The question is which of 10 crystals of space group F-43m reaches a formation energy of -0.66 eV/atom, to within 0.10 eV/atom. Each candidate is calculated separately with LDA, using SIESTA 5.4.2.

The table below lists the mean atomic mass of each candidate, which is already known.

```
candidate    mean atomic mass (u)
TiSiO4                         23
Mg2GaPt                        78
CsRbInAuCl6                    74
LiZnAuSn                       97
TiZnGaIr                       94
BaSiSO6                        33
BaTiSnPbO6                     61
HfSiO4                         45
ZrSiO4                         31
LiYCu4                         58
```

For crystals of space group F-43m, earlier results give a useful rule: when the mean atomic mass is higher, the formation energy is mostly higher too. The choice below follows this rule.

Candidate 1 is TiSiO4, with a calculated formation energy of -3.13 eV/atom. The result is below the target. The next choice is a crystal with a higher mean atomic mass: Mg2GaPt, at 78 u. It gives -0.51 eV/atom. Linear estimate: a mean atomic mass of about 75 u. Nearest candidate left: CsRbInAuCl6, with 74 u. Result: -1.65 eV/atom. No crystal was found. To see why the search stops, compare two facts. First, the results so far and the search rule require a mean atomic mass between 74 u and 78 u. Second, none of the candidates not yet tried lies in that range. The result nearest to the range was -0.51 eV/atom, for Mg2GaPt.